## A crystal with the wanted entropy at 298 K among crystals that contain nitrogen

We search 12 crystals that contain nitrogen for one with an entropy at 298 K of 15.14 J/(K·mol of atoms), give or take 0.60 J/(K·mol of atoms), running PET-OMAD-S in UPET 0.3.1 for one candidate at a time. For guidance we list the known mean atomic mass of each candidate:

| candidate | mean atomic mass (u) |
|---|---|
| Ti4C3N (Pm-3m) | 30 |
| B3AsN2 (I-4m2) | 23 |
| Ti3InN (Pm-3m) | 54 |
| ZrTi3N4 (Pm-3m) | 36 |
| LiMgN (half-Heusler) | 15 |
| In4SbN3 (P-43m) | 78 |
| Ti3GaN4 (Pm-3m) | 34 |
| GaIn3N4 (Cm) | 59 |
| GaAl3N4 (Pm) | 26 |
| Ti3InN4 (Pm-3m) | 39 |
| GaIn2N3 (I-4m2) | 57 |
| Al2GaN3 (I4/mmm) | 28 |

For crystals that contain nitrogen, earlier results link a higher mean atomic mass to a higher entropy at 298 K in most cases. That guides which candidate comes next. Ti3InN4 goes first, with an entropy at 298 K of 17.90 J/(K·mol of atoms). Too high. We pick Ti4C3N with a lower mean atomic mass of 30 u and obtain 13.00 J/(K·mol of atoms). From the last two results, a straight line places the target at a mean atomic mass of about 34 u. Ti3GaN4, with 34 u, lies closest and yields 15.54 J/(K·mol of atoms). That matches 15.14 J/(K·mol of atoms), and the search ends with this crystal after three runs.